A search among crystals that contain niobium for a given minimum direct gap: progress report

We are looking for a crystal among 13 crystals that contain niobium whose minimum direct gap is 1.32 eV, to within 0.10 eV. Each candidate is calculated with LDA in GPAW 26.7.0, one after the other.

The table below lists the mean nearest-neighbour distance of each candidate, taken from earlier calculations.

```
candidate,mean nearest-neighbour distance (Å)
NbCoSi (half-Heusler),2.3956
YNbSiGeS8 (I-4m2),2.2413
NaNbSeS (P-6m2),2.5854
LiNbO3 (cubic perovskite),2.1015
Mg2NbAlO6 (Fm-3m),2.0001
LuNbO4 (I4_1/amd),1.8753
LiNbO3 (P4mm),1.8995
NbAg3S4 (P-43m),2.3776
NbFeSb (half-Heusler),2.5256
RbNbO3 (cubic perovskite),2.1553
LiNbS2 (P6_3/mmc),2.4699
NbInPb2O6 (P4/mmm),2.1261
Li2NbSbO6 (R-3),1.9567
```

Among crystals that contain niobium, a larger mean nearest-neighbour distance has mostly gone together with a smaller minimum direct gap in earlier results. That trend helps decide which candidate to try next.

1. Our first calculation was for NbAg3S4. Its minimum direct gap is 1.98 eV.
2. The target lies lower, so we went to a crystal with a larger mean nearest-neighbour distance: NaNbSeS, at 2.5854 Å, which gives 0.91 eV.
3. The last two results define a straight line that reaches the target at a mean nearest-neighbour distance of about 2.5058 Å. Among those left, NbFeSb is closest (2.5256 Å), and its result is 1.29 eV.

This is within the tolerance, so this crystal is the one sought.